# Tuning the density of InGaZnO4 (R3m) by biaxial strain in the (10-10) plane

This section determines the biaxial strain in the (10-10) plane for which InGaZnO4 (R3m) has a density of 6.366 g/cm³, with a tolerance of 0.005 g/cm³. The calculations were done with UPET at the PET-MAD-S 1.6 level. Runs are limited to 0, +0.5, +1 and +1.5 %.

A first calculation at 0 % yields 6.401 g/cm³. The current result is too high. Since stretching a crystal usually lowers its density, the next run uses +1 %, on the side this indicates. It gives 6.339 g/cm³.

The linear estimate is +0.56 %. The next run is therefore at +0.5 %, and it gives 6.369 g/cm³. This is within the tolerance, and the search ends.